# Volume per atom of Ti5Ge3 (P6_3/mcm) as a function of strain along [1-100] under uniaxial stress

For Ti5Ge3 (P6_3/mcm), we searched for the strain along [1-100] under uniaxial stress at which the volume per atom equals 15.460 Å³ to within 0.010 Å³, using PET-OMAD-S as implemented in UPET. The setting can take only the values -3, -2, -1 and 0 %, and no other values were available for the calculations.

The search begins at 0 %, with a result of 15.658 Å³.

Our value is too high. We know that stretching a crystal usually gives it more volume, so the next setting to try is -2 %, and it yields 15.528 Å³.

The linear estimate based on the last two runs is about -3.0 %. At -3 %, the nearest setting available, the result is 15.465 Å³.

The result falls within the tolerance, which completes the search after three runs.